The task is to find, among 12 crystals that contain magnesium, one with a band gap of 3.21 eV, within 0.20 eV. Candidates are calculated one after another with HSEsol in the unnamed code. The atomic positions and cell shapes had already been relaxed with PBE, not with the method used for these calculations.

We already have the mean atomic mass for each crystal, as follows.

```
candidate   structure  mean atomic mass (u)
MgMnRh4O8       F-43m                 44.21
MgZn2O3         P-3m1                 33.84
MgIn2O4        spinel                 45.42
MgO          wurtzite                 20.15
Mg4CdO5          I4/m                 28.96
MgSnB2O6          R-3                 26.06
MgZn2O3          P3m1                 33.84
MgSc2PbO6       P-6m2                 41.74
Mg2SnSe3        P-3m1                 67.37
Mg3Cd3Se5S       P3m1                 69.76
Mg2ZrTiS6          R3                 38.01
Sr2MgReO6       Fm-3m                 48.17
```

Earlier results for crystals that contain magnesium show that those with a higher mean atomic mass mostly have a smaller band gap, and we use this to guide the choice. The search begins with MgSc2PbO6, for which the band gap is 1.92 eV. The value is too low. Mg4CdO5, whose mean atomic mass is lower at 28.96 u, comes next and gives 3.73 eV. This is too high, so we move to a crystal with a higher mean atomic mass: MgZn2O3 (P-3m1), with 33.84 u. It gives 3.40 eV. The result is within the tolerance, so this is the crystal we were looking for.